This search covers 11 crystals of space group I4/mmm. The target transverse speed of sound is 2.464 km/s, with a tolerance of 0.100 km/s. One candidate at a time is calculated with PET-MAD-S 1.6, using UPET 0.3.1.

Earlier calculations give the mean nearest-neighbour distance of each candidate. The table lists them.

```
candidate   mean nearest-neighbour distance (Å)
Ti2Nb2CN3                                 2.159
Li3AuBr4                                  2.714
TaAl3                                     2.715
Zr2TaC2N                                  2.243
Ag3Pt                                     2.859
Li4AgCl5                                  2.532
SnPb2TeSe2                                3.080
TaNb7                                     2.864
NbRu2                                     2.656
Nb2Ru                                     2.777
TiTa2W2C5                                 2.163
```

Among crystals of space group I4/mmm, a larger mean nearest-neighbour distance mostly goes with a lower transverse speed of sound. Earlier results show this. We use it to choose the next candidate. The first crystal tried is NbRu2. The result is 2.092 km/s. The result is too low. The search moves to a smaller mean nearest-neighbour distance. The next candidate is Zr2TaC2N, at 2.243 Å. It yields 4.054 km/s. A linear estimate suggests a mean nearest-neighbour distance of about 2.578 Å. No remaining candidate is closer to this than Li4AgCl5, at 2.532 Å. The calculation gives 2.451 km/s. This is within the tolerance of the target. This crystal is the one we were looking for.